The mean nearest-neighbour distance of Sc2TeO2 (I4/mmm) as a function of strain along [001] under uniaxial stress

The question for Sc2TeO2 (I4/mmm) is at which strain along [001] under uniaxial stress its mean nearest-neighbour distance reaches 2.344 Å, within 0.001 Å. We answer it with PBE calculations in CP2K. We cannot choose the setting freely, because runs are possible only at -2, -1, 0, +1 and +2 %.

A first calculation at 0 % yields 2.342 Å. Our current result is too low. We know from physics that stretching a crystal usually moves its atoms apart. This points to +2 % as the next setting, and the calculation gives 2.348 Å. The linear estimate from the last two runs is about +0.7 %. The nearest available setting is +1 %, and there the value is 2.345 Å. This is within the tolerance of the target, so the search ends here.